Adjusting the share of Cl replaced by Br to set the lattice parameter c of Ca2AsCl (P3m1)

At which share of Cl replaced by Br does the lattice parameter c of Ca2AsCl (P3m1) reach 7.529 Å, within 0.020 Å? We answer this with a series of PET-OMat-S calculations in UPET 0.3.1. Because the runs could be performed only at 0, 33.3, 66.7 and 100 %, the search for the wanted value is restricted to these settings.

Starting at 100 %, the calculation returns 7.644 Å.

With the first run at a limit of the range and its value too high, the search could move in one direction only. It turned next to 66.7 %, and the result was 7.538 Å.

That is close enough to the target of 7.529 Å, and the search is complete after two runs.